The task is to find the biaxial strain in the (0001) plane at which WN (wurtzite) has a Fermi velocity of 4.4 ×10⁵ m/s. A result within 0.1 ×10⁵ m/s counts. We use PBE in SIESTA 5.4.2. The answer must come from the settings we can actually run. Those are -3.6, -2.4, -1.2 and 0 %, and only those.

We begin with a run at 0 %. It returns 3.9 ×10⁵ m/s. We started at the extreme setting. The value was too low. So we can only move in one direction, and −1.2 % comes next. It gives 4.0 ×10⁵ m/s.

We are closer, yet not there. Going further, to −2.4 %, we get 4.2 ×10⁵ m/s. Fit a straight line to the last two points. The target falls at roughly −3.6 %. So we run at −3.6 %, the nearest setting. We get 4.4 ×10⁵ m/s. The result lies within the tolerance. The search is over after four runs.